Calculations with PBEsol, run in Quantum ESPRESSO, are used here to find the share of Pb replaced by Sn that brings the transverse speed of sound of PbTe (rock salt) to 2.06 km/s within 0.02 km/s. Not every setting is open to calculation. Runs can be carried out at 0, 25, 50, 75 and 100 % only.

At 100 %, the starting point, the result is 2.20 km/s. With the first run at a limit of the range and its value too high, the remaining candidates all lie on one side. Trying 50 % next gives 1.97 km/s. Going by a straight line through the last two runs, the target should be near 70 %. The nearest setting, 75 %, produces 2.07 km/s. Close enough: the search is complete.